Let's find the biaxial strain in the (11-20) plane at which the band gap of SiO2 (P6_222) hits 5.675 eV, within 0.003 eV. We use Quantum ESPRESSO with PBEsol for each run. These calculations use structures that were relaxed with a different method, r2SCAN. Keep in mind that runs are possible only at -2, -1, 0, +1 and +2 %, and at no other setting.

First we try +1 %. The result is 5.569 eV. That is too low, and from one run we can't tell which way to go. So we try -1 % as well, which gives 5.673 eV. This is close enough to 5.675 eV, and we can stop after two runs.